**Search over biaxial strain in the (11-20) plane for a chosen volume per atom of Fe3N (P6_322)**

The question here is which biaxial strain in the (11-20) plane brings the volume per atom of Fe3N (P6_322) to 9.56 Å³, within 0.02 Å³. I ran PBEsol in VASP to find it. The available runs cover -2, -1, 0, +1 and +2 % and nothing in between.

The run at 0 % comes out at 9.67 Å³.

With the value too high, I used what is known from physics: stretching a crystal usually gives it more volume. That pointed me to -1 %, and the run gave 9.57 Å³. This lies close enough to the target of 9.56 Å³, and I stopped after two runs.